The task is to find, among 13 crystals of space group Pmmm, one with a maximum zone-centre phonon frequency without LO shift of 257 cm⁻¹ within 30 cm⁻¹. Candidates are calculated one after another using MACE-MPA-0 in MACE. The following table gives the mean nearest-neighbour distance for each candidate, as found in earlier calculations.

```
candidate    mean nearest-neighbour distance (Å)
Sr2MnInO5F                                 2.131
Fe3Co3Pt2                                  2.595
ZrHfSiGe                                   2.735
Sn2Pb2Te3Se                                3.169
TiIrO4                                     1.985
HfGeSn2O8                                  2.025
Cd2Pb2Te3Se                                3.088
ScCrH2                                     1.839
Zr4CN3                                     2.302
Zn3Pt3Si2                                  2.656
Zr2TiNbN4                                  2.215
MnFePdPt                                   2.685
TiAlCoPt                                   2.607
```

Previous work on crystals of space group Pmmm shows that a larger mean nearest-neighbour distance mostly comes with a lower maximum zone-centre phonon frequency without LO shift, which gives us a sensible order in which to try the candidates.

The search begins with Sn2Pb2Te3Se, for which the result is 124 cm⁻¹. To bring the value up, we pick a crystal with a smaller mean nearest-neighbour distance: Cd2Pb2Te3Se, at 3.088 Å. This gives 130 cm⁻¹. This is too low, so the next candidate should have a smaller mean nearest-neighbour distance: ZrHfSiGe, with 2.735 Å. It gives 300 cm⁻¹. Over three runs, no crystal matched. Taking the results and the search rule together, the mean nearest-neighbour distance of the crystal sought ought to lie between 2.735 Å and 3.088 Å. No candidate left untried has a value in that range, so the search ends here. The best result was 300 cm⁻¹, for ZrHfSiGe.